The question addressed was which of 11 crystals of space group P6/mmm attains a density of states near the Fermi level of 0.109 states/eV per atom, within 0.020 states/eV per atom. The density of states near the Fermi level was calculated successively for single candidates, using LDA with Quantum ESPRESSO.

The volume per atom of each candidate is known from earlier calculations and is listed below.

| candidate | volume per atom (Å³) |
|---|---|
| YZn5 | 15.5 |
| NbB2 | 8.9 |
| LaCu5 | 14.6 |
| ZrAl2 | 17.2 |
| CaZn5 | 15.8 |
| TaB2 | 8.9 |
| CaPd5 | 17.0 |
| FeGe | 13.4 |
| FeSn | 16.4 |
| CaCu5 | 13.8 |
| TiB2 | 8.2 |

Earlier results for crystals of space group P6/mmm show that those with a larger volume per atom mostly have a higher density of states near the Fermi level. This is used to guide the choice of candidates.

For FeSn, calculated first, the result was 1.024 states/eV per atom. A result above the target was obtained, so TiB2 was selected, having a smaller volume per atom of 8.2 Å³. The calculation gave 0.121 states/eV per atom. This crystal meets the tolerance and is recorded as the result of the search, which required two runs.